Determination of the biaxial strain in the (001) plane at which Cr3Ge (Pm-3n) attains a target volume per atom

We searched for the biaxial strain in the (001) plane that brought the volume per atom of Cr3Ge (Pm-3n) to 11.864 Å³, within 0.030 Å³, using PBE calculations performed with GPAW. The grid of settings comprised -2, -1, 0, +1 and +2 % only.

The search began at +1 %, where the value was 12.218 Å³.
The run so far had given a value that was too high. The next setting, -1 %, was taken on the side indicated because stretching a crystal usually gives it more volume. It yielded 11.881 Å³.
This was within the tolerance, and the search ended.